**Lattice parameter c of HfPt2TeSe5 (Cm) as a function of share of Se replaced by S**

The question is what share of Se replaced by S brings the lattice parameter c of HfPt2TeSe5 (Cm) to 6.0704 Å, give or take 0.0100 Å. It is settled by optB88-vdW calculations in CP2K. Calculations are limited to 0, 40, 60, 80 and 100 %.

First run at 100 %: the result is 5.9485 Å.

Since the first run sat at the edge of the available settings and its value was too low, the remaining settings all lie on one side. Of these, 60 % is tried next and gives 6.0754 Å.

That is within the tolerance, so the search ends here.